The aim is a density of 5.570 g/cm³ for Hf3Te2Se2S2 (C2), within 0.090 g/cm³, by changing the share of Hf replaced by Zr. Each setting was calculated with rVV10, using the unnamed code. Keep in mind that we can only run the calculations at 0, 33.3, 66.7 and 100 %, so the answer has to be one of those settings.

At 100 %, the starting point, the result is 5.019 g/cm³.

Starting at an extreme setting has a useful consequence here: the value was too low, so every remaining candidate lies on the same side. The next run used 66.7 % and returned 5.612 g/cm³. This is close enough to the target of 5.570 g/cm³, and the search ends after two runs.